To identify the biaxial strain in the (10-10) plane giving an effective electron mass of 0.765 mₑ (tolerance 0.005 mₑ) for LaCuO2 (R-3m), we performed r2SCAN calculations in the unnamed code at several settings. Runs are available at -1.6, -0.8, 0, +0.8 and +1.6 % and at no other settings.

Starting at 0 %, we obtain 0.742 mₑ.

The result is under the target. A second calculation at +0.8 %, performed to find out which direction to follow, gives 0.764 mₑ.

With the target of 0.765 mₑ now matched within the tolerance, the search ends after two runs.